At which pressure does the volume per atom of NaIn2AgS4 (C2/m) reach 19.426 Å³, within 0.040 Å³? Calculations with PET-MAD-S 1.6+D3(BJ) in UPET answer this. The choice of setting is limited to 0, 1, 2 and 3 GPa.

The first run is at 0 GPa. It gives 20.283 Å³. So far the value is too high. Since pressure lowers the volume per atom, we move to 1 GPa. The result is 19.974 Å³.

A linear estimate from the last two runs gives about 2.8 GPa. The closest setting we can use is 3 GPa. The result is 19.427 Å³. This meets the target 19.426 Å³. No further runs are needed.